For PbTiO3 (cubic perovskite), we look for the pressure that gives a minimum direct gap of 1.92 eV within 0.01 eV. Each run is a calculation with r2SCAN in VASP. Each run must use one of the following settings: 0, 4, 8 and 12 GPa.

The run at 0 GPa serves as a starting point and gives 1.96 eV. An initial value above the target, obtained at the limit of the range, left settings on only one side to try. Next was 8 GPa: 1.91 eV. The result falls within the tolerance, and the search stops after two runs.